Matching a wanted volume per atom within crystals that contain gallium

Which of 10 crystals that contain gallium has a volume per atom of 30.208 Å³, within 0.800 Å³? We calculate the volume per atom one candidate at a time with PET-OMat-S+D3(BJ) in UPET 0.3.1.

The candidates and their known mean atomic mass are listed below.

```
candidate    structure  mean atomic mass (u)
Ga2In4Se3S3         Cm                 77.65
Na2GaCoO4         C2/m                 29.83
Al2Ga3InN6          Cm                 38.50
GaIn3Te4          P3m1                115.57
ScGaN2              C2                 35.67
ScGaS3            P3m1                 42.17
GaIn3TeSe3        P3m1                 97.34
Ga3InO6             Cm                 42.00
GaIn3Se4            Pm                 91.26
Sr2NbGaO6        Fm-3m                 43.39
```

Previous results for crystals that contain gallium suggest that their volume per atom mostly rises with the mean atomic mass, being larger where the mean atomic mass is higher. This relation guided which candidates were tried.

The search starts with Al2Ga3InN6, for which the volume per atom is 11.773 Å³. Since the result lies below the target, we turn to a crystal with a higher mean atomic mass, namely GaIn3TeSe3 (97.34 u), which yields 29.371 Å³. The result is below the target, so GaIn3Te4, with a higher mean atomic mass of 115.57 u, is calculated next and gives 33.715 Å³. After three runs, no untried candidate remains with a mean atomic mass between 97.34 u and 115.57 u, which is the interval where the results and the guiding rule place the wanted crystal. Of the crystals computed, GaIn3TeSe3 came closest, with 29.371 Å³.